### Tuning the volume per atom of InAs (zinc blende) by strain along [111] under uniaxial stress

Goal: find the strain along [111] under uniaxial stress at which InAs (zinc blende) has a volume per atom of 29.73 Å³, within 0.02 Å³. We use PBE calculations in Quantum ESPRESSO 7.5. Values are available at -0.75, 0, +0.75 and +1.5 %. Other settings have no entries.

The search begins at 0 %, with a result of 29.63 Å³. The value so far is too low. Since stretching a crystal usually gives it more volume, the next run uses +1.5 %. It gives 29.87 Å³. By a straight line through the last two points, the target lies at about +0.63 %. Nearest setting: +0.75 %. Result: 29.74 Å³. The target is met within the tolerance. The search ends after three runs.